Which of 10 crystals of the Cu3Au type that contain palladium has a formation energy of −0.47 eV/atom, within 0.02 eV/atom? We calculate the formation energy one candidate at a time with MACE-MPA-0 in MACE 0.3.16. From earlier calculations we already know the volume per atom of every candidate. The table collects these values.

| candidate | volume per atom (Å³) |
|---|---|
| MgPd3 | 15.9 |
| Fe3Pd | 13.0 |
| Ag3Pd | 17.2 |
| MnPd3 | 15.4 |
| VPd3 | 15.0 |
| PdPt3 | 15.5 |
| Ni3Pd | 12.1 |
| Pd3Ir | 14.9 |
| HfPd3 | 16.1 |
| Pd3Rh | 15.1 |

Among crystals of the Cu3Au type that contain palladium, a larger volume per atom mostly goes with a lower formation energy, according to earlier results. This guides our choice of candidates.

First we compute Pd3Rh and find a formation energy of 0.07 eV/atom.

We need a larger volume per atom and take HfPd3, with 16.1 Å³. It returns −0.87 eV/atom.

A linear estimate from the last two results suggests a volume per atom of roughly 15.7 Å³. The closest remaining candidate is PdPt3 (15.5 Å³), which yields −0.03 eV/atom.

Fitting a straight line to the last two results places the target at a volume per atom of about 15.8 Å³. MgPd3, at 15.9 Å³, is the closest of those left, and its result is −0.48 eV/atom.

This meets the target −0.47 eV/atom, so this crystal is the one we look for. The search ends after four runs.